The aim is the strain along [001] under uniaxial stress at which CuAu (P4/mmm) has a volume per atom of 14.150 Å³ (tolerance 0.005 Å³). Runs were done with PET-OMAD-S in UPET. The setting can only take the values -3, -1.5, 0, +1.5 and +3 %.

The initial calculation at +1.5 % gives 14.212 Å³.

The last value is too high, and stretching a crystal usually gives it more volume. The next setting is therefore -1.5 %, with a result of 14.153 Å³. The target was 14.150 Å³, and this result is within the tolerance, which ends the search.